# Searching crystals that contain barium for a wanted formation energy

The target was a formation energy of −2.17 eV/atom, within 0.10 eV/atom. The candidates were 14 crystals that contain barium. I calculated one at a time, with PBEsol in SIESTA. Below is what earlier calculations give for the volume per atom of each candidate.

```json
[
  {"candidate": "Ba2ScTaO6", "structure": "Fm-3m", "volume per atom (Å³)": 13.8},
  {"candidate": "Ba2PBr", "structure": "R-3m", "volume per atom (Å³)": 36.0},
  {"candidate": "Ba3Zr2SnO9", "structure": "Cmmm", "volume per atom (Å³)": 14.5},
  {"candidate": "BaCaNb2O6", "structure": "P4/mmm", "volume per atom (Å³)": 13.1},
  {"candidate": "BaPb2", "structure": "CdI2 type", "volume per atom (Å³)": 36.7},
  {"candidate": "BaSnC2S2N2Cl2", "structure": "Pm", "volume per atom (Å³)": 21.1},
  {"candidate": "BaSrZrRuO6", "structure": "Pmmm", "volume per atom (Å³)": 13.2},
  {"candidate": "BaMgIn3", "structure": "I-4m2", "volume per atom (Å³)": 28.8},
  {"candidate": "BaNi4O8", "structure": "R-3m", "volume per atom (Å³)": 13.3},
  {"candidate": "Ba3SnO", "structure": "Pm-3m", "volume per atom (Å³)": 31.7},
  {"candidate": "Ba2MgS3", "structure": "P-3m1", "volume per atom (Å³)": 26.8},
  {"candidate": "BaIn2", "structure": "Imma", "volume per atom (Å³)": 31.5},
  {"candidate": "BaO2", "structure": "I4/mmm", "volume per atom (Å³)": 16.2},
  {"candidate": "BaTa2PbO6", "structure": "P4/mmm", "volume per atom (Å³)": 13.4}
]
```

The choice follows a trend seen for crystals that contain barium: where the volume per atom is larger, the formation energy is mostly higher too. The first candidate was Ba3SnO. Its formation energy came out at −1.62 eV/atom. Too high. Next was Ba2MgS3, with a smaller volume per atom of 26.8 Å³. The result was −1.95 eV/atom. Drawing a straight line through the last two points gives a volume per atom of roughly 23.5 Å³. BaSnC2S2N2Cl2, at 21.1 Å³, is the nearest one left. It gave −0.74 eV/atom. That didn't follow the rule. The result for BaSnC2S2N2Cl2 moved away from the target, so more than volume per atom matters here. I kept going. Since the result exceeds the target, the next candidate should have a smaller volume per atom. BaCaNb2O6 is chosen (13.1 Å³), and −3.03 eV/atom is obtained. The last two results, on a straight line, call for a volume per atom near 16.1 Å³. Among the remaining crystals, BaO2 is closest with 16.2 Å³. Its result was −2.14 eV/atom. This one fits, so I stopped here.